For Ti6VC2N5 (R3m), the question was at which biaxial strain in the (0001) plane its volume per atom would equal 9.54 Å³, to within 0.01 Å³. Runs with PBEsol in VASP were made to answer it. The calculations were restricted to the settings 0, +0.5, +1 and +1.5 %, and no other values were accessible.

The first run, at 0 %, gave 9.35 Å³.

The result up to this point had been too low. As stretching a crystal usually gives it more volume, +0.5 % lay on the side that should correct this, and it gave 9.41 Å³.

A straight line through the last two runs reached the target at about +1.58 %. The nearest available setting was +1.5 %, which gave 9.54 Å³.

The result lay within the tolerance of the target, so the search for 9.54 Å³ was complete after three runs.